Number of layers required for a target ionisation energy in SnO (P4/nmm)

We want to find the number of layers that brings the ionisation energy of SnO (P4/nmm) to 4.7 eV, within 0.1 eV. The ionisation energy is calculated with r2SCAN+rVV10, using VASP. The crystal structures had been relaxed with r2SCAN+D3(BJ) before these calculations were run. The available settings are limited to 1, 2, 3 and 4 layers, and no runs are possible between or beyond them.

We start at 4 layers, which gives 4.3 eV. The starting setting sat at the edge of what is available, and the value it produced is too low. That leaves only settings on one side. Running 2 layers next gives 4.7 eV. That result is close enough to 4.7 eV, and the search stops.